At which biaxial strain in the (0001) plane does the density of Cs2O (R-3m) come to 4.300 g/cm³, within 0.010 g/cm³? We settle this by calculations with AM05 in SIESTA 5.4.2. Calculations are available only at the following settings: -1, 0, +1 and +2 %.

A first calculation at 0 % yields 4.368 g/cm³. The value so far is too high. Since stretching a crystal usually lowers its density, the next setting to try is +2 %, which gives 4.242 g/cm³. Following a straight line through the previous two results leads to about +1.1 %, so the next run is at +1 %. It gives 4.300 g/cm³. That is close enough to the target of 4.300 g/cm³, and the search stops.